Using PBEsol in CP2K 2026.2, I looked for the pressure at which the effective hole mass of LiNbS2 (P6_3/mmc) equals 0.518 mₑ to within 0.004 mₑ. Only the following settings could be computed: 0, 3, 6 and 12 GPa.

The first calculation, at 0 GPa, comes out at 0.603 mₑ. At the edge of the available range, the first setting gives a value above the target. The search is thus restricted to one side. Setting 6 GPa is tried next and yields 0.555 mₑ. Fitting a straight line to the last two runs points to about 10.6 GPa. The nearest setting, 12 GPa, gives 0.516 mₑ. That result lies within the tolerance, so three runs were all it took.